# Finding the strain along [1-100] under uniaxial stress that gives GaAlP2 (P3m1) a chosen volume per atom

Using UPET with PET-OMAD-S, runs at several values of the strain along [1-100] under uniaxial stress are made until the volume per atom of GaAlP2 (P3m1) is within 0.010 Å³ of 20.301 Å³. Runs are available only at the following settings: -1, 0, +1 and +2 %.

A first run at +1 % yields 20.395 Å³. Going to −1 % is the natural next step, because the value is too high and stretching a crystal usually gives it more volume. The run at −1 % gives 20.197 Å³. A linear estimate based on the last two runs suggests +0.1 %. Since 0 % is the nearest setting available, that is where the next run goes. It gives 20.301 Å³. That is within the tolerance, so the search ends here.